**Searching among films that contain platinum for a chosen electron affinity**

The search covers 12 films that contain platinum, with the goal of an electron affinity of 1.90 eV within 0.10 eV. One candidate at a time is calculated with r2SCAN, run in VASP 6.6.1. The table below gives the mean nearest-neighbour distance of each candidate, taken from earlier calculations.

```
candidate        crystal structure    film  mean nearest-neighbour distance (Å)
K2PtC2(11-20)                P-3m1   5.1 Å                                2.007
PtP2(001)                     Pa-3   5.7 Å                                2.203
Cs2PtF6(110)                 Fm-3m   6.3 Å                                2.199
Rb2PtI6(111)                 Fm-3m  19.3 Å                                2.968
K2PtBr6(111)                 Fm-3m  17.3 Å                                2.723
K2PtSi2(11-20)               P-3m1   5.7 Å                                2.606
PtS(101)                  P4_2/mmc  15.1 Å                                2.290
PtSbAs(001)                  P2_13  12.4 Å                                2.525
Ti2PdPtSi2(100)             Pmn2_1   3.8 Å                                2.495
Cs2PtC2(11-20)               P-3m1   8.6 Å                                2.154
YPtSb(110)            half-Heusler   4.6 Å                                2.682
Na2PtC2(11-20)               P-3m1   4.5 Å                                1.874
```

The search is guided by a trend seen in earlier results for films that contain platinum, where a larger mean nearest-neighbour distance mostly comes with a larger electron affinity. Starting with YPtSb(110), we obtain 3.25 eV. The result lies above the target, so the next choice is Ti2PdPtSi2(100), with a smaller mean nearest-neighbour distance of 2.495 Å. This gives 4.47 eV. The result for Ti2PdPtSi2(100) moved away from the target, contrary to the rule of thumb, so the mean nearest-neighbour distance is evidently not all that counts. The search continues. As the result exceeds the target, we turn to a crystal with a smaller mean nearest-neighbour distance, namely Na2PtC2(11-20) (1.874 Å), which yields 1.85 eV. That value is close enough to the target of 1.90 eV, so this crystal is the one sought.